Search over pressure for a chosen lattice parameter b of Si13Ge (Cm)

The task is to find the pressure at which the lattice parameter b of Si13Ge (Cm) reaches 3.8218 Å, within 0.0010 Å. Calculations with LDA in CP2K answer this. Calculations are available only at 0, 0.5, 1 and 1.5 GPa.

A first calculation at 1 GPa yields 3.8093 Å. A result that is too low calls for a change of setting. The change is chosen because pressure usually shortens the lattice parameters. 0 GPa is taken next. It yields 3.8223 Å. This is within the tolerance. The search ends here.